I had 8 crystals of space group P-3 and wanted one with a formation energy of -0.992 eV/atom, give or take 0.070 eV/atom. Using SevenNet-0 in SevenNet 0.13.0, I calculated the formation energy for one candidate after another. Here is the volume per atom of each candidate, as found in earlier calculations.

| candidate | volume per atom (Å³) |
|---|---|
| Li2MgPbP2O8 | 11.2 |
| K2O | 22.5 |
| Tl2SnAs2S6 | 27.0 |
| CaLi2MgP2O8 | 10.7 |
| SrLi2MgP2O8 | 11.1 |
| K2Sr2Si2O7 | 17.8 |
| K2Si2Pb2O7 | 17.2 |
| BaLi2MgP2O8 | 11.6 |

Among crystals of space group P-3, earlier results suggest that a larger volume per atom mostly goes with a higher formation energy. That gave me a way to choose.

1. The first candidate is K2Sr2Si2O7, and its formation energy comes out as -2.569 eV/atom.
2. The value is too low, so the next candidate has a larger volume per atom: Tl2SnAs2S6, at 27.0 Å³, giving -0.312 eV/atom.
3. A straight line through the last two results puts the target at a volume per atom of about 24.2 Å³. Of the remaining candidates, K2O comes nearest (22.5 Å³), and it gives -0.988 eV/atom.

This is the crystal I was looking for, and the search ends after three runs.